The question addressed was which of 10 crystals of space group P-3m1 that contain oxygen attains a band gap of 1.692 eV, within 0.100 eV. The band gap was calculated successively for single candidates, using LDA (VWN) with FLEUR. Prior to these calculations, the structures were relaxed with PBEsol.

The following table lists the candidates together with their known mean atomic mass.

```
candidate  mean atomic mass (u)
YbYAl2O6                  41.19
CdCu2SnO4                 52.78
Mg3SeO2                   30.65
Hf2TiO6                   55.65
Mg6SeSO4                  26.74
La2SO2                    68.38
Gd2O3                     72.50
La2O3                     65.16
Mg2HgO3                   49.53
AlInCu2O4                 41.61
```

Earlier results for crystals of space group P-3m1 that contain oxygen show that those with a higher mean atomic mass mostly have a larger band gap. This is used to guide the choice of candidates.

The search was started with YbYAl2O6. Its band gap was found to be 0.000 eV. Since the last result was too low, a candidate with a higher mean atomic mass was taken. For Hf2TiO6 (55.65 u), 1.807 eV was obtained. Drawing a straight line through the previous two results pointed to a mean atomic mass of about 54.73 u. Among those left, CdCu2SnO4 (52.78 u) was closest. Its result was 0.000 eV. The search was ended without a match. From the results obtained so far and the rule by which the search was guided, the mean atomic mass of the wanted crystal is expected to lie between 52.78 u and 55.65 u, but none of the untried candidates falls in that interval. The closest result was obtained for Hf2TiO6, with 1.807 eV.